### A target band gap among crystals of space group Fm-3m

Here the question is which of 13 crystals of space group Fm-3m has a band gap of 7.30 eV, within 0.30 eV. To answer it, I calculate the band gap with r2SCAN in the unnamed code, one crystal at a time.

I start from the formation energy of each candidate, known from earlier calculations:

\begin{tabular}{lr}
\hline
candidate & formation energy (eV/atom) \\
\hline
Cs2LiLaI6 & -1.861 \\
Cs2LiLaCl6 & -2.468 \\
Cu7Rh & 0.003 \\
Cs2PtF6 & -2.406 \\
AcLa7 & 0.006 \\
LaH3 & -0.680 \\
Cs2WBr6 & -1.352 \\
KCa2OsO6 & -1.745 \\
SrGeF6 & -3.299 \\
KLaZr2O6 & -3.380 \\
Cs2LiLaF6 & -3.540 \\
Cs2LiLaBr6 & -2.226 \\
InAu6Sn & -0.031 \\
\hline
\end{tabular}

Earlier results for crystals of space group Fm-3m show that those with a higher formation energy mostly have a smaller band gap. I use this to guide my choice. My first calculation is for Cs2LiLaI6, and it gives 3.47 eV. The value falls short of the target, so I move to KLaZr2O6, whose formation energy of -3.380 eV/atom is lower. The calculation gives 3.03 eV. Contrary to the rule of thumb, KLaZr2O6 takes the value further from the target. Evidently the formation energy does not decide everything, and I continue. Since the value is too low, I choose a crystal with a lower formation energy, namely Cs2LiLaF6 at -3.540 eV/atom. Its result is 7.40 eV. With this crystal I have found the one with 7.30 eV, after three runs in all.